The question here is which biaxial strain in the (100) plane brings the mean nearest-neighbour distance of Sr2PdO3 (Immm) to 2.213 Å, within 0.003 Å. I ran MACE-MPA-0 in MACE to find it. The available runs cover -1.5, -0.75, 0, +0.75 and +1.5 % and nothing in between.

Starting at 0 %, I obtain 2.197 Å.

At this point the value was too low, and it is known that stretching a crystal usually moves its atoms apart. Following that, I tried +0.75 %, which gave 2.214 Å. At +0.75 % I get 2.214 Å, which meets the target of 2.213 Å. In total I made two runs.